Screening crystals of space group Fm-3m by band gap

The band gap should be 3.60 eV, within 0.20 eV. Candidates: 12 crystals of space group Fm-3m, calculated in turn with LDA in VASP. Geometry relaxation was done separately, with r2SCAN. Known mean atomic mass of each candidate:

| candidate | mean atomic mass (u) |
|---|---|
| Sr2HfSiO6 | 47.8 |
| K2TaBr6 | 82.1 |
| Ba2TaAlO6 | 57.9 |
| Rb2NaAlF6 | 33.5 |
| Cs2ZrCl6 | 63.3 |
| Sr2GaOsO6 | 53.1 |
| Cs2TaBr6 | 102.9 |
| K2TaNbO6 | 44.8 |
| Ba2HfTiO6 | 59.7 |
| K2TaSbO6 | 47.7 |
| K2TaBiO6 | 56.4 |
| Sr2HfGeO6 | 52.2 |

Among crystals of space group Fm-3m, a higher mean atomic mass has mostly gone with a smaller band gap in earlier results. The search uses this to pick candidates.

First candidate: Ba2HfTiO6, band gap 2.34 eV. To bring the value up, Sr2HfSiO6 is chosen for its lower mean atomic mass (47.8 u). Result: 4.16 eV. Linear estimate: target near mean atomic mass 51.5 u. Sr2HfGeO6, at 52.2 u, is closest among those left and gives 4.52 eV. Sr2HfGeO6 does not follow the trend in mean atomic mass and moves away from the target. Proceeding with the remaining candidates. To bring the value down, Ba2TaAlO6 is chosen for its higher mean atomic mass (57.9 u). Result: 3.56 eV. This crystal is the one that was looked for, and the search ends.